**Matching a target net spin moment per atom within a set of crystals that contain manganese**

The question is which of 8 crystals that contain manganese has a net spin moment per atom of 0.6 μB, within 0.1 μB. The net spin moment per atom is calculated for one candidate at a time with LDA in SIESTA. Before these calculations, the structures had been relaxed with a different method, PBEsol. For each candidate we already have the density of states near the Fermi level from earlier calculations:

```
candidate,structure,DOS within 0.2 eV of the Fermi level (states/eV per atom)
MnAlNi2,Heusler,0.69
K2MnCoF6,P4/mmm,0.55
Sr2MnFeO6,P4/mmm,0.37
ZrMnSi2,Pmn2_1,0.45
MnPdTe2,P-3m1,0.55
MnFe2Ni3,P2/m,1.06
MnAlGe,P4/nmm,0.64
MnFe3Pd2Pt2,Pmmm,1.22
```

Earlier results for crystals that contain manganese suggest that a higher density of states near the Fermi level usually goes with a larger net spin moment per atom, and we use that to guide the choice. For the first calculation I took MnPdTe2. The result is 0.9 μB. Since the result is too high, I moved to a crystal with a lower density of states near the Fermi level, namely Sr2MnFeO6 (0.37 states/eV per atom), which gives 0.6 μB. So this is the one, and the search ends after two runs.